### Tuning the minimum optical phonon frequency of NiSe2 (CdI2 type) by biaxial strain in the (0001) plane

The target is a minimum optical phonon frequency of 127 cm⁻¹ for NiSe2 (CdI2 type), with a tolerance of 1 cm⁻¹. We vary the biaxial strain in the (0001) plane and compute each setting with r2SCAN+D3(BJ) in VASP 6.6.1. Runs are possible only at -2.4, -1.2, 0, +1.2 and +2.4 %, and the search therefore stays within this set.

We begin with a run at 0 %. It gives 134 cm⁻¹. We are above the target and do not yet know the direction, so we probe −1.2 %. The result is 140 cm⁻¹. A linear estimate from the last two runs places the target near +1.4 %. We run at +1.2 %, the closest setting available, and obtain 127 cm⁻¹. The value falls within the tolerance. We stop the search.